How the strain along [0001] under uniaxial stress can be chosen to give Ga2AsP (P3m1) a required minimum direct gap

In this example we ask at which strain along [0001] under uniaxial stress the minimum direct gap of Ga2AsP (P3m1) reaches 1.458 eV, within 0.009 eV. We answer the question with calculations using HSE06@PBE in GPAW. The geometry of each crystal was fixed in advance by a relaxation with LDA. The available settings are limited to -0.8, 0, +0.8 and +1.6 %, and the answer must be sought among these.

The first run, at 0 %, gives 1.525 eV. We are above the target, and from one result we cannot yet tell the direction. We therefore calculate at +1.6 % as well, with the result 1.643 eV. Assuming a straight line through the two most recent points, we expect the target at about -0.91 %. The run at -0.8 %, the nearest available setting, gives 1.459 eV. The value agrees with the target of 1.458 eV within the tolerance, which concludes the search after three runs.